**Finding the biaxial strain in the (001) plane that gives Ta3V3B8 (Cm) a chosen mean nearest-neighbour distance**

We ask at which biaxial strain in the (001) plane the mean nearest-neighbour distance of Ta3V3B8 (Cm) reaches 2.006 Å, within 0.003 Å, and answer with MACE-MPA-0 calculations in MACE. We treat the settings as a discrete list: -3.6, -2.4, -1.2 and 0 %. A run at any value outside this list is not possible.

A first calculation at -3.6 % gives 1.974 Å. The value so far is too low. Since stretching a crystal usually moves its atoms apart, we move to -2.4 %, which gives 1.987 Å. A linear estimate from the last two runs points to about -0.6 %. We run at -1.2 %, the closest setting we have, and get 2.000 Å. We are moving toward the target, but too slowly. A run further on, at 0 %, gives 2.014 Å. We find no setting within the tolerance. The results for -1.2 % and 0 % enclose the target, 2.006 Å, and -1.2 % lies closest at 2.000 Å. Drawing a straight line between the two, we estimate the target at about -0.7 %.